**Selection of a crystal with a given electron affinity from films with (110) faces that contain sulfur**

Objective: identify which of 9 films with (110) faces that contain sulfur has an electron affinity of 3.929 eV, within 0.070 eV. The electron affinity is calculated for one candidate at a time with r2SCAN in the unnamed plane-wave code.

Values of band gap for all candidates are available from earlier calculations and are given in the table.

```
candidate        crystal structure                    film  band gap (eV)
SnSeS(110)                    Imma                   8.0 Å            1.0
AgGaS2(110)                      –   8 Å, S at the surface            2.1
TaAgS3(110)                   Cmcm                   6.5 Å            0.6
Pb7SeS6(110)                  C2/m                   8.3 Å            1.4
Ga2Ag2TeS3(110)                  –  8 Å, Te at the surface            2.1
NaLuSeS(110)                I4_1md                  11.9 Å            2.5
Cd2SeS(110)                 P4/mmm                  11.0 Å            0.5
ZnS(110)               zinc blende                   7.7 Å            3.0
CdS(110)               zinc blende                   6.2 Å            2.2
```

Earlier results for films with (110) faces that contain sulfur show that those with a larger band gap mostly have a smaller electron affinity. This guides the choice of candidates. Run 1, ZnS(110): 3.326 eV. Below target. Selecting a smaller band gap: NaLuSeS(110), band gap 2.5 eV, result 2.618 eV. The value for NaLuSeS(110) deviates from the trend expected from its band gap. Factors other than band gap evidently contribute. The search goes on. Since the value falls short of the target, the search moves to a smaller band gap. SnSeS(110), at 1.0 eV, gives 5.050 eV. The value is too high. CdS(110), with its larger band gap of 2.2 eV, is calculated next and yields 3.946 eV. This crystal meets the criterion, which concludes the search.